Finding the pressure that gives V2AlC (P6_3/mmc) a chosen lattice parameter a

We want the pressure at which V2AlC (P6_3/mmc) has a lattice parameter a of 2.826 Å, give or take 0.003 Å, and find it with PET-MAD-S 1.6 in UPET. The set of possible runs is fixed: 0, 3, 6, 9 and 12 GPa.

We start at 0 GPa, which gives 2.877 Å. So far the result is too high, and we know that pressure usually shortens the lattice parameters. That points to 6 GPa as the next setting. It gives 2.842 Å. A linear estimate from the last two runs gives about 8.7 GPa. The nearest setting we can use is 9 GPa, and it yields 2.826 Å. This meets the target of 2.826 Å within the tolerance, so no further runs are needed.

Here is the full list of runs from this section, in the order they were run.

```
pressure (GPa)  a (Å)
0               2.877
6               2.842
9               2.826
```